The question is at which strain along [001] under uniaxial stress the band gap of HfTi3O8 (P2) reaches 2.81 eV, to within 0.01 eV. We answer it by calculation with revPBE in SIESTA. Before these calculations, the structures had been relaxed with a different method, PBEsol. The calculations are limited to a fixed set of settings, namely -2, -1, 0, +1 and +2 %, and no values in between are available.

The first run, at 0 %, gives 2.77 eV. That is too low, and from one run we cannot tell which way to go. So we try −2 % as well, which gives 2.85 eV. A straight line through the last two runs reaches the target at about −1.0 %. The nearest available setting is −1 %, and it gives 2.81 eV. The result is close enough to the target of 2.81 eV, and no further runs are needed.